This section searches for the biaxial strain in the (0001) plane that brings the density of Ga3SbP2 (P3m1) to 4.91 g/cm³, to within 0.01 g/cm³, using PBEsol calculations in SIESTA 5.4.2. Only the settings -3, -2, -1 and 0 % are available for runs.

The search starts at 0 %, with a result of 4.70 g/cm³. It is known that stretching a crystal usually lowers its density. As the value obtained so far is too low, the search moves to -1 %, and the result there is 4.77 g/cm³. A straight line through the last two runs reaches the target at about -3.0 %. The nearest available setting is -3 %, which gives 4.91 g/cm³. This meets the target of 4.91 g/cm³ within the tolerance, and no further runs are needed.